At which pressure does the density of Sc2ZnSnO6 (P-6m2) reach 5.36 g/cm³, within 0.01 g/cm³? This section answers the question with PBEsol calculations in GPAW. Calculations are available only at 0, 2, 4 and 8 GPa.

At 0 GPa, the starting point, the value is 5.13 g/cm³. It is known that pressure raises the density. Given a result that is too low, the search continued with 2 GPa, which gave 5.19 g/cm³.

From a linear estimate through the last two points, the target lies at about 7.7 GPa. The next run therefore uses 8 GPa and gives 5.36 g/cm³. This lies within the tolerance, and the search ends after three runs.